Using LDA in VASP, we searched for the biaxial strain in its plane at which GaTe (single layer) has a film height of 4.872 Å, within 0.005 Å. Only 0, +0.75, +1.5 and +3 % are available as settings for the runs.

We started at 0 %. This gives 4.924 Å. Since the first run used an extreme setting and came out too high, the search could only continue in one direction. +0.75 % was next and gave 4.896 Å. The linear estimate is +1.39 %. The nearest setting we can use is +1.5 %. It gives 4.869 Å. The search stops here, since the result matches 4.872 Å within the tolerance.